Using PET-OMat-S in UPET, we look for a crystal with a Young's modulus of 64.86 GPa, within 6.00 GPa, among 13 crystals with the zinc-blende structure. The candidates are calculated one by one. Earlier calculations give the mean nearest-neighbour distance of each candidate, listed in the table below.

| candidate | mean nearest-neighbour distance (Å) |
|---|---|
| GeSn | 2.6907 |
| CuI | 2.6248 |
| CdS | 2.5705 |
| NaI | 3.1032 |
| TiC | 2.0507 |
| ZnO | 2.0042 |
| SnPb | 2.9670 |
| ZnSe | 2.4854 |
| SiC | 1.8949 |
| BeS | 2.1120 |
| YSb | 3.0124 |
| HfC | 2.1803 |
| CdTe | 2.8696 |

We pick candidates with one trend in mind. In earlier results for crystals with the zinc-blende structure, a larger mean nearest-neighbour distance mostly came with a lower Young's modulus.

1. For CdTe, our first candidate, the calculation gives 33.85 GPa.
2. We need a higher result, which points to a smaller mean nearest-neighbour distance. GeSn, with 2.6907 Å, gives 67.51 GPa.

That meets the target of 64.86 GPa within the tolerance, so this is the crystal we wanted.